Which of the 16 films with (100) faces has an electron affinity of 2.145 eV, to within 0.100 eV? The electron affinity is calculated for one candidate at a time with PBE in the unnamed plane-wave code. The band gap of each candidate is known from earlier calculations and is listed below.

```
candidate        crystal structure                     film  band gap (eV)
SrClF(100)                  P4/nmm                    4.2 Å            5.6
CO2(100)                  P4_12_12                   10.2 Å            5.1
Ta2O5(100)                    Cmmm                    5.8 Å            2.3
SiO2(100)                   rutile                    6.4 Å            4.6
Ga2InAs3(100)                 Imm2                   10.2 Å            0.8
LaClO(100)                  P4/nmm                    6.2 Å            3.8
GaAlAs2(100)                Pmn2_1                   12.2 Å            1.0
InHO2(100)                  Pmn2_1                    6.7 Å            1.6
KLaHf2O6(100)                 Imm2                   11.7 Å            3.7
Ga6Sb2AsP3(100)                 C2                   18.4 Å            0.7
Al9SbAs2N6(100)                  –  10 Å, Sb at the surface            1.3
ZnCu2PbS4(100)                 I-4                    5.5 Å            0.7
AlGa2P3(100)                  Imm2                   11.7 Å            1.2
Ge4Sn(100)                    C2/m          6.1 Å, H-capped            1.1
Nb2S5(100)                      C2                   19.5 Å            0.7
ZrO2(100)                 P4_2/nmc                   21.7 Å            3.6
```

Earlier results for films with (100) faces show that those with a larger band gap mostly have a smaller electron affinity, and this guides the choice of the next candidate.

1. For the first candidate, Ge4Sn(100), the result is 3.694 eV.
2. The result lies above the target. We therefore move to a larger band gap and try ZrO2(100) (3.6 eV), which gives 2.317 eV.
3. Linear estimate for the band gap at the target: about 3.9 eV. Nearest remaining candidate: LaClO(100), at 3.8 eV, giving 1.662 eV.
4. Too low. The next choice is KLaHf2O6(100), whose band gap of 3.7 eV is smaller, and it yields 2.159 eV.

The value is close enough to 2.145 eV, so this is the crystal required.